## Finding the share of Cd replaced by Zn that gives Cd4Te2SeS (Amm2) a chosen density

The question is this. At which share of Cd replaced by Zn does the density of Cd4Te2SeS (Amm2) reach 5.502 g/cm³, within 0.020 g/cm³? We answer it with calculations using PBEsol in VASP. Not every setting can be computed. The runs are limited to 0, 25, 50, 75 and 100 %.

The search begins at 25 %, and this run gives 5.579 g/cm³.

That is too high. One run does not show which way to go, so a second run follows at 75 %. It gives 5.456 g/cm³.

From the last two points, a straight line predicts the target at roughly 56 %. At 50 %, the nearest available setting, we get 5.533 g/cm³.

The settings 50 % and 75 % are neighbours, and the target of 5.502 g/cm³ lies between their results. Neither result is within the tolerance, though. The closest is 50 %, with 5.533 g/cm³. A straight line between the two results reaches the target at about 60 %.